Which of 11 crystals of space group R-3m that contain sulfur has a transverse speed of sound of 2.665 km/s, within 0.040 km/s? We calculate the transverse speed of sound candidate by candidate with MACE-MPA-0 in MACE. The candidates and their known mean atomic mass are:

```
candidate,mean atomic mass (u)
MnNiS2,44
BaMgS2,56
MnCdS2,58
NaSbS2,52
Cd2SeS,84
Ni2SeS,57
Zr3HfS8,59
ScIn3Fe2S8,54
CoCuS2,47
EuZnS2,70
Sn2SeS,87
```

Among crystals of space group R-3m that contain sulfur, a higher mean atomic mass has mostly gone together with a lower transverse speed of sound in earlier results, and the search makes use of this.

For ScIn3Fe2S8, the first candidate, we obtain a transverse speed of sound of 2.579 km/s.

The result lies below the target. We move to a lower mean atomic mass and choose NaSbS2 (52 u), which yields 2.523 km/s.

The rule of thumb fails for NaSbS2, so more than the mean atomic mass matters here. We go on with the search. To raise the result, we pick CoCuS2, whose mean atomic mass is lower at 47 u. The calculation gives 2.652 km/s.

The result lies within the tolerance. We take this crystal as the answer and end the search.